Sought: which of 11 crystals of space group P4/mmm has a density of 5.996 g/cm³, within 0.400 g/cm³. The density is calculated with PBE in SIESTA, one candidate at a time.

The candidates, with their known mean atomic mass:

<table>
<tr><th>candidate</th><th>mean atomic mass (u)</th></tr>
<tr><td>LiNiH2</td><td>17</td></tr>
<tr><td>Ba2TiPbO6</td><td>63</td></tr>
<tr><td>Sr3HfTi2O9</td><td>45</td></tr>
<tr><td>MnNi6Pt</td><td>75</td></tr>
<tr><td>LuYAl2O6</td><td>41</td></tr>
<tr><td>TiVC2</td><td>31</td></tr>
<tr><td>GaPt6Pb</td><td>181</td></tr>
<tr><td>YInN2</td><td>58</td></tr>
<tr><td>SrMgO2</td><td>36</td></tr>
<tr><td>RbCd4As3</td><td>95</td></tr>
<tr><td>Hf2NiIr</td><td>152</td></tr>
</table>

Previous results for crystals of space group P4/mmm indicate that a higher mean atomic mass mostly comes with a higher density. Candidates were chosen with this in mind. For SrMgO2, taken first, the density is 4.124 g/cm³. Since the last value falls short of the target, a candidate with a higher mean atomic mass is chosen. YInN2 (58 u) gives 6.761 g/cm³. Linear estimate: a mean atomic mass of about 52 u. Nearest remaining candidate: Sr3HfTi2O9, at 45 u. Result: 5.800 g/cm³. This crystal matches the target, so the search is stopped. Total: three runs.